Matching a required elastic constant C33 within a set of crystals that contain aluminium

Which of 15 crystals that contain aluminium has an elastic constant C33 of 171.50 GPa, within 10.00 GPa? Candidates were calculated one at a time using MACE-MPA-0 in MACE.

Values of formation energy for all candidates, taken from previous calculations, were as follows.

| candidate | structure | formation energy (eV/atom) |
|---|---|---|
| TaAl5Rh4 | P4/mmm | −0.9241 |
| AlBiAsP | P3m1 | −0.1188 |
| Al4Ga3Tl | R-3m | 0.1457 |
| Sr2TaAlO6 | P4/mmm | −3.1739 |
| Al3Ga2AsP4 | R3m | −0.5283 |
| Al2Pd9Ge | P4/mmm | −0.5345 |
| Sc2AlRuO6 | R-3 | −2.7379 |
| AlNiCuRu | P4mm | −0.0866 |
| Li2LaAl3 | P6/mmm | −0.3058 |
| Al2Ru | I4/mmm | −0.6904 |
| YAlO3 | R3m | −3.3409 |
| MgAl3GaCdO8 | R3m | −2.6286 |
| Y4AlN5 | R-3m | −1.5162 |
| LaAlGa2O6 | R3 | −2.5953 |
| Al4SbAsN2 | P3m1 | −0.5388 |

The choice was guided by earlier results for crystals that contain aluminium, among which a higher formation energy mostly went with a lower elastic constant C33. The first candidate was Y4AlN5, with an elastic constant C33 of 342.14 GPa. To bring the value down, a higher formation energy was needed. Al4Ga3Tl, at 0.1457 eV/atom, was calculated and returned 59.35 GPa. The last two results, joined by a straight line, indicated a formation energy of roughly −0.5134 eV/atom. The next candidate was Al3Ga2AsP4 (−0.5283 eV/atom), giving 162.01 GPa. The requirement was met, and no further crystals were examined.